Search over biaxial strain in the (001) plane for a given volume per atom of Ta2CrC3 (Immm)

The question is which biaxial strain in the (001) plane brings the volume per atom of Ta2CrC3 (Immm) to 10.133 Å³, with a tolerance of 0.020 Å³. It is answered with MACE-MPA-0 calculations in MACE. No runs can be made at settings other than -2, -1, 0, +1 and +2 %.

A first run at +2 % yields 10.609 Å³. The last result is too high. Given that stretching a crystal usually gives it more volume, the search moves to +1 %. This setting yields 10.484 Å³. A linear estimate based on the last two runs gives roughly -1.8 %. The next run uses -2 %, nearest to that, and yields 10.131 Å³. This meets the target within the tolerance. The search ends after three runs.